The task is to find, among 11 crystals that contain calcium, one whose maximum zone-centre phonon frequency without LO shift is 384 cm⁻¹ to within 40 cm⁻¹. Each candidate is calculated in turn with SevenNet-0 in SevenNet.

The table below lists the mean nearest-neighbour distance for each candidate, taken from earlier calculations.

```json
[
  {"candidate": "CaHgAs", "structure": "P6_3/mmc", "mean nearest-neighbour distance (Å)": 2.96},
  {"candidate": "BaCaRu2O6", "structure": "I-42m", "mean nearest-neighbour distance (Å)": 2.13},
  {"candidate": "Ca2AsH3O6", "structure": "P-62m", "mean nearest-neighbour distance (Å)": 1.47},
  {"candidate": "SrCaZrRuO6", "structure": "Pmmm", "mean nearest-neighbour distance (Å)": 2.18},
  {"candidate": "Ca2Hg3Si", "structure": "R-3m", "mean nearest-neighbour distance (Å)": 3.06},
  {"candidate": "Ca2TaSnO6", "structure": "P4/mmm", "mean nearest-neighbour distance (Å)": 2.19},
  {"candidate": "Sr2Ca2As2O", "structure": "Imm2", "mean nearest-neighbour distance (Å)": 2.67},
  {"candidate": "CaPd5", "structure": "P6/mmm", "mean nearest-neighbour distance (Å)": 2.76},
  {"candidate": "Ba3CaMg2B3O9F3", "structure": "R3", "mean nearest-neighbour distance (Å)": 1.78},
  {"candidate": "Ca2Al3As3", "structure": "P4mm", "mean nearest-neighbour distance (Å)": 2.78},
  {"candidate": "SrCaCdPt2", "structure": "Imm2", "mean nearest-neighbour distance (Å)": 2.87}
]
```

For crystals that contain calcium, earlier results suggest that the maximum zone-centre phonon frequency without LO shift tends to be lower when the mean nearest-neighbour distance is larger. We let this guide the search. A calculation for SrCaZrRuO6 comes first and yields 771 cm⁻¹. The result is above the target. The next candidate should have a larger mean nearest-neighbour distance, so we take Ca2TaSnO6 (2.19 Å) and obtain 686 cm⁻¹. This is too high, so we turn to a crystal with a larger mean nearest-neighbour distance: CaPd5, with 2.76 Å. It gives 252 cm⁻¹. A straight line through the last two results puts the target at a mean nearest-neighbour distance of about 2.59 Å. Of the remaining crystals, Sr2Ca2As2O comes nearest (2.67 Å), and it gives 343 cm⁻¹. After four runs, the search ends without finding the crystal. The rule we followed and the values already computed point to a mean nearest-neighbour distance somewhere between 2.19 Å and 2.67 Å. None of the remaining candidates lies in that window. Of all the results, that of Sr2Ca2As2O came closest, at 343 cm⁻¹.